Which of 10 crystals that contain cobalt has a density of 10.578 g/cm³, within 0.200 g/cm³? The density is determined for one candidate at a time with VASP using revTPSS. Listed below is the known mean atomic mass of each candidate crystal.

```json
[
  {"candidate": "CoNiRu (Cm)", "mean atomic mass (u)": 72.9},
  {"candidate": "Co2Ni6Si3Ge (P3m1)", "mean atomic mass (u)": 52.2},
  {"candidate": "ZrCo2 (cubic Laves)", "mean atomic mass (u)": 69.7},
  {"candidate": "CoS (NiAs type)", "mean atomic mass (u)": 45.5},
  {"candidate": "CoPt (R-3m)", "mean atomic mass (u)": 127.0},
  {"candidate": "Fe2CoSi (F-43m)", "mean atomic mass (u)": 49.7},
  {"candidate": "TaNbCo6 (Fm-3m)", "mean atomic mass (u)": 78.4},
  {"candidate": "CoNiB (Fmmm)", "mean atomic mass (u)": 42.8},
  {"candidate": "Nb4Co4SiGe3 (P-43m)", "mean atomic mass (u)": 71.1},
  {"candidate": "Fe2CoPb (F-43m)", "mean atomic mass (u)": 94.5}
]
```

Among crystals that contain cobalt, earlier results indicate that a higher mean atomic mass mostly goes together with a higher density, which served as a guide in selecting the next candidate. The search starts with Co2Ni6Si3Ge, for which the calculation gives 8.152 g/cm³. Too low a result leads next to Nb4Co4SiGe3, whose mean atomic mass of 71.1 u is higher, and the calculation gives 7.998 g/cm³. Contrary to the guiding rule, the result for Nb4Co4SiGe3 lies further from the target, so factors other than the mean atomic mass also play a part. Because the last value is too low, Fe2CoPb is chosen next for its higher mean atomic mass of 94.5 u, yielding 11.601 g/cm³. The linear estimate points to a mean atomic mass of about 87.9 u, and among the crystals still available TaNbCo6, at 78.4 u, lies closest. It gives 11.177 g/cm³. The value lies above the target, which points to a candidate whose mean atomic mass is lower. For CoNiRu, with 72.9 u, the result is 10.457 g/cm³. As this result meets the target within the tolerance, this crystal is the one being looked for, and the search was complete after five runs.